# Tuning the uniaxial stress of AuBr (P4_2/ncm) through the strain along [100] under uniaxial stress

Here is our question. At which strain along [100] under uniaxial stress does the uniaxial stress of AuBr (P4_2/ncm) reach 0.132 GPa, within 0.030 GPa? We answer it with PBE+D3(BJ) calculations in VASP. Only the following settings can be chosen for a run: -2, -1, +1 and +2 %.

First we try −2 %. We obtain −0.279 GPa.

The current value is too low. Here the physics helps, since more stretching needs more tensile stress. The next setting is therefore +1 %. It gives 0.128 GPa.

This result is within the tolerance. No more runs are needed.